The transverse strain of MoSiGe (I4mm) depends on the strain along [001] under uniaxial stress. We look for the strain along [001] under uniaxial stress that gives −0.13 %, within 0.03 %. For this we run MACE-MPA-0 calculations in MACE. Settings in between cannot be run. The allowed settings are -1.5, -0.75, +0.75 and +1.5 %.

A first run at +1.5 % gives −0.23 %. The last result was too low. The next step follows from the fact that a crystal that is stretched in one direction usually shrinks across it. We therefore try −0.75 %. The run gives 0.13 %.

The last two runs give a linear estimate of about +0.88 %. The nearest available setting is +0.75 %. There we get −0.12 %. The value lies within the tolerance. We stop after three runs.